The aim is a density of 4.117 g/cm³ (tolerance 0.009 g/cm³) for Si7Sn5 (Cm), to be reached by varying the biaxial strain in the (001) plane. Calculations use r2SCAN in the unnamed code. Only the settings -1, 0, +1 and +2 % are admissible for the calculations.

A first calculation at 0 % returns 4.246 g/cm³. The value obtained so far is too high. It is known that stretching a crystal usually lowers its density, so the search moves to +2 % and obtains 4.118 g/cm³. The search is complete after two runs, since this value matches the target within the tolerance.